### Screening crystals of three elements for a desired density

Calculations with LDA in VASP are made for one candidate after another, to find which of 11 crystals of three elements has a density of 4.896 g/cm³ within 0.100 g/cm³. The following table lists the mean atomic mass of each candidate, which is already known.

```
candidate,structure,mean atomic mass (u)
HfWO5,Pmn2_1,63.19
Cu3Au3Sn2,Amm2,127.37
Al4Ni3Pt,Cmmm,59.89
Li3BrO,Pm-3m,23.34
Al8Cu3Ru,C222,42.30
Sb2Se2O,P4/nmm,83.49
FeSiAs,half-Heusler,52.95
GaInO3,R32,46.51
Zr5CN4,R-3m,52.42
MgSn2I6,P-31m,113.68
Re2SeS3,Cm,91.26
```

The choice is guided by earlier results for crystals of three elements: in these, a higher mean atomic mass mostly accompanies a higher density.

The search begins with MgSn2I6. Its density is calculated as 5.185 g/cm³. As the value is above the target, Re2SeS3 is tried next, having a lower mean atomic mass (91.26 u). It yields 8.519 g/cm³. With Re2SeS3, the value moved the wrong way, despite the guide. The mean atomic mass does not account for everything, and further candidates are calculated. As the value is above the target, GaInO3 is tried next, having a lower mean atomic mass (46.51 u). It yields 7.080 g/cm³. This is too high, so a crystal with a lower mean atomic mass is taken next: Li3BrO, whose mean atomic mass is 23.34 u. It gives 3.313 g/cm³. A linear estimate places the target at a mean atomic mass of about 33.08 u. Among the remaining candidates, Al8Cu3Ru is nearest with 42.30 u, and its result is 4.861 g/cm³. This crystal fulfils the requirement. No further candidates are examined.